At which biaxial strain in the (11-20) plane does the volume per atom of In7Te10 (R32) reach 36.82 Å³, within 0.10 Å³? Calculations with PET-MAD-S 1.6 in UPET 0.3.1 answer this. The available runs use -2.4, -1.2, 0, +1.2 and +2.4 %, and nothing lies in between.

The first run, at 0 %, gives 37.45 Å³. At this point the value is too high. The next run uses -1.2 %, because stretching a crystal usually gives it more volume, and it gives 36.84 Å³. This lies within the tolerance, so the search stops after two runs.